We look for a crystal with an electron affinity of 1.39 eV, allowing 0.09 eV. There are 12 candidates, all films that contain aluminium. The calculations use HSE06@PBE in GPAW, one candidate at a time. The geometries used here were relaxed with another method, PBEsol.

The table below gives the band gap for each candidate. The values come from earlier calculations.

| candidate | crystal structure | film | band gap (eV) |
|---|---|---|---|
| AlIn2P3(100) | I-4m2 | 8.1 Å | 1.95 |
| AlGa2SbAs2(100) | Pmn2_1 | 4.1 Å | 2.18 |
| Al2InAs3(11-20) | P3m1 | 6.2 Å | 0.95 |
| Al2GaAs2P(100) | Imm2 | 7.9 Å | 1.81 |
| Al2O3(0001) | – | 11 Å, Al at the surface | 6.57 |
| AlGa2In2P5(010) | Cm | 7.9 Å | 2.05 |
| AlGa2InS6(010) | Cm | 3.7 Å | 2.46 |
| AlGaInAs3(100) | Imm2 | 8.2 Å | 1.59 |
| AlBN2(11-20) | P3m1 | 10.0 Å | 3.80 |
| AlIn2SbP2(100) | Imm2 | 4.2 Å | 2.05 |
| Al2AsP(11-20) | R3m | 9.9 Å | 1.50 |
| Al2InSbAs2(010) | Imm2 | 8.5 Å | 1.13 |

Among films that contain aluminium, earlier results link band gap and electron affinity. A larger band gap mostly means a smaller electron affinity. We pick candidates on that basis.

1. First candidate: AlBN2(11-20). Result: 2.09 eV.
2. The result is above the target. We pick a crystal with a larger band gap. This is Al2O3(0001), at 6.57 eV. It gives 1.38 eV.

So this is the crystal we wanted. It meets 1.39 eV.